For AlGaIn2O6 (R3), the aim is to find the pressure at which the lattice parameter c comes to 13.29 Å within 0.02 Å. Calculations with MACE-MPA-0+D3(BJ), carried out in MACE, settle the matter. At our disposal are runs at the settings 0, 2.5, 5, 7.5 and 10 GPa and at no others, and it is within this set that the answer has to be found.

We begin at 5 GPa, where the calculation gives 13.47 Å.
It is known that pressure usually shortens the lattice parameters. With the current value too high, this fixes the side on which the search must continue, and the run with 7.5 GPa returned 13.38 Å.
On a linear estimate based on the last two runs the target lies at roughly 10.0 GPa. Of the settings available, 10 GPa comes closest, and there the result is 13.28 Å.
That is close enough to 13.29 Å, so no further run is needed.